Which of the crystals of space group P2/m that contain nitrogen has the wanted density

This entry records a search among 10 crystals of space group P2/m that contain nitrogen for a density of 13.17 g/cm³, within 0.20 g/cm³. I run r2SCAN+rVV10 in VASP 6.6.1 for one candidate at a time.

Each candidate is listed with its mean atomic mass, known beforehand.

| candidate | mean atomic mass (u) |
|---|---|
| HfTa2NbN4 | 86.17 |
| TiTa2NbN4 | 69.84 |
| Zr3Hf3CN5 | 74.27 |
| YSc2AlN4 | 32.73 |
| YSc2InN4 | 43.71 |
| YAlGa2N4 | 38.92 |
| Y6ScGaN8 | 47.51 |
| Y6ScInN8 | 50.33 |
| YAlIn2N4 | 50.19 |
| Hf3Mo3CN5 | 75.45 |

For crystals of space group P2/m that contain nitrogen, earlier results suggest that the density is mostly higher when the mean atomic mass is higher. I pick the next candidate with this in mind.

Starting with Zr3Hf3CN5, I obtain a density of 10.37 g/cm³.

The result is too low. Next is HfTa2NbN4, whose mean atomic mass is higher at 86.17 u, and it gives 13.20 g/cm³.

So this is the one, found after two runs.